To find the volume per atom at which the pressure of Co (diamond) comes to -10.0 GPa, give or take 1.0 GPa, I did a series of r2SCAN runs in VASP. Runs are possible at 12.576, 13.72, 14.863, 15.434 and 16.006 Å³ and at no other settings.

First run: 16.006 Å³, result -12.9 GPa. The result so far is too low. Since a smaller volume means a higher pressure, I moved to 14.863 Å³, which gives -5.5 GPa. A straight line through the last two runs reaches the target at about 15.56 Å³. The nearest setting available is 15.434 Å³, which gives -9.6 GPa. The target of -10.0 GPa is met within the tolerance, and the search stops.